## Which biaxial strain in the (001) plane gives Mg3ZnO4 (Pm-3m) the right density

Here we're looking for the biaxial strain in the (001) plane that gives Mg3ZnO4 (Pm-3m) a density of 4.590 g/cm³, within 0.009 g/cm³. The calculations are done with LDA in CP2K. Keep in mind that the choices are -1.6, -0.8, 0, +0.8 and +1.6 %. We can't do a run at any other setting.

We start at 0 % and get 4.499 g/cm³. The value so far is too low, and we know that stretching a crystal usually lowers its density. That points us to -1.6 %, which gives 4.589 g/cm³. That's within the tolerance of the target, so we can stop here.